The question here is which pressure brings the change in volume per atom of Ba3MgNb2O9 (P-3m1) to -3.1 %, within 0.2 %. I ran PBEsol in Quantum ESPRESSO 7.5 to find it. The available runs cover 2.5, 5, 7.5 and 10 GPa and nothing in between.

I start at 10 GPa and get -5.9 %. My first run used a setting at one end of the available range, and the value came out too low. That left only the settings on one side. I ran 5 GPa next, and it gave -3.2 %. This lies close enough to the target of -3.1 %, and I stopped after two runs.